For NiPt2Ge2 (Amm2), the lattice parameter b depends on pressure. The aim is a value of 3.2838 Å, within 0.0050 Å. The calculations are done with PET-OMAD-S in UPET 0.3.1. The settings at which a calculation may be performed are restricted to 0, 2.5, 5 and 7.5 GPa.

At 0 GPa, the first run yields 3.3915 Å. So far the result was too high. It is known that pressure usually shortens the lattice parameters. That pointed to 5 GPa as the next setting. The run gave 3.3199 Å. A straight line through the last two runs reaches the target at about 7.5 GPa. The nearest available setting is 7.5 GPa. It gives 3.2867 Å. This is within the tolerance. The search ends here.